SnSe (rock salt): volume per atom against share of Sn replaced by Pb

For SnSe (rock salt), the volume per atom is to be brought to 27.366 Å³ within 0.100 Å³ by choosing the share of Sn replaced by Pb. Runs use PBEsol in the unnamed plane-wave code. Runs are possible only at 0, 25, 50, 75 and 100 %.

The search begins at 25 %, which gives 26.921 Å³. This falls short, but a single run gives no direction. A second run, at 75 %, gives 27.930 Å³. The last two runs, joined by a straight line, point to about 47 %. The run is made at 50 %, the nearest setting, and gives 27.433 Å³. That is within the tolerance, so the search ends here.